## ScSi4Sn3 (Pm-3m): setting the density by changing the biaxial strain in the (001) plane

For ScSi4Sn3 (Pm-3m), the biaxial strain in the (001) plane is changed until the density is 4.89 g/cm³, within 0.01 g/cm³. All runs are done with PBE in VASP. Only the values -1.5, -0.75, 0, +0.75 and +1.5 % can be sampled in the calculations.

The search begins at -0.75 %, which gives 4.83 g/cm³.
The value is too low at this point. We moved to -1.5 %, since stretching a crystal usually lowers its density. The new value is 4.89 g/cm³.
The value is within the tolerance. No further runs are needed. The search took two runs.